**Finding the thickness of a film with (110) faces that gives HfC (zinc blende) a target band gap**

Target: a band gap of 1.30 eV ± 0.02 eV for HfC (zinc blende). The setting varied is thickness of a film with (110) faces, and each run is an HSE06 calculation in VASP. All structures were relaxed with PBE in an earlier step, and were not relaxed again for these calculations. The available settings are limited to 3.6, 7.1, 10.7 and 14.3 Å.

Run 1 is at 14.3 Å and gives 0.82 eV. An undershoot at the very first run, which used the outermost setting, leaves a single direction open. Moving one step in that direction, to 7.1 Å, gives 0.98 eV.

Still short of the target, though heading the right way. Continuing to 3.6 Å gives 1.29 eV. This meets the target within the tolerance, and the search finished after three runs.